For HfWO5 (I4mm), the pressure is sought that gives a lattice parameter c of 9.5049 Å to within 0.0500 Å. Each setting is evaluated with PET-OMAD-S in UPET 0.3.1. Calculations are available only at 0, 2.5, 5 and 10 GPa, so the question can be answered only for these settings.

The first run, at 5 GPa, gives 9.3513 Å.

As the result is too low and pressure usually shortens the lattice parameters, the search moves to 2.5 GPa. That run gives 9.4958 Å.

This lies within the tolerance, and the search ends.